The aim is to identify, among 10 crystals of space group I-4m2 that contain phosphorus, one with an effective electron mass of 0.13 mₑ within 0.01 mₑ. The candidates are calculated one after the other with LDA in CP2K 2026.2. Earlier calculations provide the band gap for every candidate. These values are collected in the following table.

| candidate | band gap (eV) |
|---|---|
| AlIn2SbP2 | 0.41 |
| Al2BAs2P | 0.71 |
| AlGa2SbP2 | 0.51 |
| AlGa2P2N | 0.64 |
| AlIn2AsP2 | 0.84 |
| AlIn6P7 | 0.80 |
| Al3P2N | 0.85 |
| B3PN2 | 1.25 |
| Ga2InP3 | 1.09 |
| YScP2O8 | 4.39 |

Earlier results for crystals of space group I-4m2 that contain phosphorus show that those with a larger band gap mostly have a larger effective electron mass. This is used to guide the choice of candidates. The first candidate is YScP2O8, for which an effective electron mass of 2.75 mₑ is obtained. A crystal with a smaller band gap is needed because the last value is too high. The choice falls on Al2BAs2P (band gap 0.71 eV), which gives 0.36 mₑ. The value is too high. The next candidate is therefore AlIn2SbP2, whose band gap is smaller, at 0.41 eV, and for which 0.06 mₑ is obtained. A straight line through the last two results places the target at a band gap of about 0.48 eV. Of the candidates left, AlGa2SbP2 comes nearest, with 0.51 eV, and it gives 0.10 mₑ. Since the value falls short of the target, a candidate with a larger band gap is chosen, namely AlGa2P2N (0.64 eV). The calculation yields 0.15 mₑ. After five runs, the search was ended without a match. On the basis of the results obtained and the rule that guided the search, the wanted crystal would be expected to have a band gap between 0.51 eV and 0.64 eV, but none of the untried candidates falls in that interval. The closest result was obtained for AlGa2P2N, with 0.15 mₑ.